**A crystal with a chosen band gap among crystals of three elements**

I looked for a crystal with a band gap of 2.81 eV, within 0.10 eV, among 9 crystals of three elements, working through them one at a time with r2SCAN+rVV10 in the unnamed code. The mean atomic mass was known beforehand for all candidates, and I have listed it in the table below.

\begin{tabular}{lr}
\hline
candidate & mean atomic mass (u) \\
\hline
RbCaF3 (cubic perovskite) & 37 \\
SrZrO3 (cubic perovskite) & 45 \\
TlMnCl3 (cubic perovskite) & 73 \\
Bi2TeSe2 (R-3m) & 141 \\
BiVO4 (I4\_1/amd) & 54 \\
BaPtSb (P-6m2) & 151 \\
Zr2Se3S (Pm) & 75 \\
Ga2GeO4 (P-42m) & 39 \\
Ba2HfO4 (I4/mmm) & 74 \\
\hline
\end{tabular}

Since earlier results for crystals of three elements show that a higher mean atomic mass mostly comes with a smaller band gap, I let this guide the choice.

For Zr2Se3S, the first one I calculated, the result was 0.69 eV. That is too low, so next I took a crystal with a lower mean atomic mass: RbCaF3, whose mean atomic mass is 37 u. It gave 7.43 eV. A linear estimate from the last two results gives a mean atomic mass of roughly 63 u, so I took BiVO4, the nearest of those left at 54 u, and got 2.86 eV. This is therefore the crystal the search was meant to find, reached after three runs.